Finding a crystal of chosen band gap among crystals that contain nitrogen

One candidate at a time, the band gap of 12 crystals that contain nitrogen is calculated with MS2 in GPAW 26.7.0 until one comes to 3.496 eV within 0.100 eV. For each candidate, the mean nearest-neighbour distance from earlier calculations is as follows.

```
candidate  structure  mean nearest-neighbour distance (Å)
ScAlN2          P3m1                               1.9412
AlBN2          P-4m2                               1.6924
InN          WC type                               2.3544
ScN         P6_3/mmc                               2.1461
LuN        rock salt                               2.3548
YBe2N2Cl       P-6m2                               2.0022
GaN        rock salt                               2.1193
B2PN             R3m                               1.6860
GaAl3N4        Pm-3m                               2.0520
BaHfN2        P4/nmm                               2.2289
Ge3N4          Fd-3m                               1.9286
YN         rock salt                               2.4398
```

Earlier results suggest that, within crystals that contain nitrogen, the band gap is mostly smaller where the mean nearest-neighbour distance is larger. This informs the next choice. Starting with BaHfN2, the calculated band gap is 1.374 eV. As the value is below the target, AlBN2 is chosen next for its smaller mean nearest-neighbour distance of 1.6924 Å. It yields 3.471 eV. The search ends with this crystal, which meets the target after two runs.